Searching among films with (100) faces that contain tellurium for a prescribed electron affinity

Which of 10 films with (100) faces that contain tellurium has an electron affinity of 4.25 eV, within 0.04 eV, is examined here with PBE in Quantum ESPRESSO, the electron affinity being calculated for one candidate at a time.

The following table lists the candidates together with their band gap, taken from earlier calculations.

```
candidate       crystal structure    film  band gap (eV)
Cd3Te2S(100)                I-4m2   4.5 Å           1.60
ZnCd2Te3(100)               I-4m2   9.1 Å           1.43
Pb5Te4Se(100)                C2/m   6.6 Å           0.65
Te5Se(100)                     P2   5.8 Å           0.59
Hg5Te3Se2(100)                 C2  20.5 Å           0.16
YTeF(100)                  P4/nmm  10.1 Å           0.95
Cd4HgTe5(100)                Imm2   4.7 Å           1.74
CdHg4Te5(100)               I-4m2   7.1 Å           0.75
Zn5TeS4(100)                I-4m2   7.9 Å           1.37
Zn4CdTe5(100)               I-4m2   6.6 Å           1.58
```

Earlier results for films with (100) faces that contain tellurium show that those with a larger band gap mostly have a smaller electron affinity. This trend was used to guide the choice of candidates.

The search is begun with Cd3Te2S(100), giving 3.74 eV. This result is too low, so a crystal with a smaller band gap is taken next: YTeF(100), with a band gap of 0.95 eV. It gives 3.42 eV. The value for YTeF(100) does not follow the rule of thumb and lies further from the target. Other factors besides the band gap must therefore play a role, and the search goes on. To raise the result, a crystal with a smaller band gap is selected: Hg5Te3Se2(100) (0.16 eV). Its calculation yields 5.18 eV. A straight line through the last two results places the target at a band gap of about 0.58 eV. Of the remaining candidates, Te5Se(100) comes nearest (0.59 eV) and gives 4.71 eV. The value is too high, and CdHg4Te5(100), having a larger band gap of 0.75 eV, is therefore examined. It gives 4.24 eV. This crystal meets the target within the tolerance and is thus the one being looked for.